Among 14 crystals that contain sulfur, one with an effective hole mass of 0.267 mₑ, within 0.020 mₑ, is sought. Each candidate gets its own PBEsol calculation in GPAW.

Known band gap of the candidates, taken from earlier calculations:

```
candidate,band gap (eV)
Y2Se2S (P-6m2),0.8
VCu3S4 (P-43m),1.0
HgPb5Te5S (Cm),0.7
Ge5Te3S2 (Cm),0.4
Zn6Be2TeSeS6 (Pm),1.0
NaInS2 (I-42d),2.0
LiSbS2 (P-3m1),0.9
ZnIn2S4 (P-42m),1.5
ZnPbS2 (Cm),0.9
Cd4TeSeS2 (I-4),0.7
YAlS3 (R-3c),1.3
ZnHgSiS4 (I-4),1.6
Mg3Pb3Se2S4 (Cm),0.8
Mg3CdSe3S (R3m),2.0
```

Earlier results for crystals that contain sulfur show that those with a larger band gap mostly have a larger effective hole mass. This guides the choice. A first calculation for VCu3S4 gives 0.698 mₑ. Since the value is too high, Ge5Te3S2 is tried next for its smaller band gap of 0.4 eV. It gives 0.073 mₑ. Since the value is too low, LiSbS2 is tried next for its larger band gap of 0.9 eV. It gives 0.661 mₑ. That is too high, so the next candidate should have a smaller band gap: Cd4TeSeS2, with 0.7 eV, which gives 0.208 mₑ. To raise the result, the next crystal has a larger band gap: Y2Se2S, at 0.8 eV. Its calculation gives 0.279 mₑ. The search ends here, with this crystal as the answer.